## Which of the crystals that contain silver meets a target formation energy?

The aim is to identify, from 11 crystals that contain silver, a crystal whose formation energy equals -0.8992 eV/atom with a tolerance of 0.0600 eV/atom. Candidates are calculated one after another with PET-OMAD-S+D3(BJ) in UPET.

For each candidate, the mean nearest-neighbour distance is already available from earlier calculations and is reported below.

```
candidate    structure  mean nearest-neighbour distance (Å)
CaMgAlAgS4         I-4                                2.352
AlAgSi2N4          I-4                                1.826
Mg2AlAgS4        I-42m                                2.318
AgGaS2           I-42d                                2.320
Ca3Ag3AsP2       P-62m                                2.697
CsRbAgSbCl6      F-43m                                2.812
Cs2AgSbCl6       Fm-3m                                2.820
GaAg2BTe3Se         P1                                2.314
Cs2LuAgI6        Fm-3m                                3.132
GaAg2BTe4          I-4                                2.424
AgCl         rock salt                                2.684
```

In the case of crystals that contain silver, earlier work shows that a larger mean nearest-neighbour distance is largely associated with a lower formation energy, and the search is steered accordingly.

The search starts with Cs2LuAgI6, yielding -1.4264 eV/atom. As this falls short of the target, a crystal with a smaller mean nearest-neighbour distance is chosen next: CsRbAgSbCl6, with 2.812 Å, which gives -1.3868 eV/atom. The result is below the target, so GaAg2BTe4, with a smaller mean nearest-neighbour distance of 2.424 Å, is calculated next and gives 0.0735 eV/atom. A straight line through the last two results places the target at a mean nearest-neighbour distance of about 2.682 Å. Of the remaining candidates, AgCl (2.684 Å) comes closest and gives -0.4277 eV/atom. The result is above the target, so Ca3Ag3AsP2, with a larger mean nearest-neighbour distance of 2.697 Å, is calculated next and gives -0.8620 eV/atom. As this matches the target within the tolerance, the crystal sought has been found and the search terminates.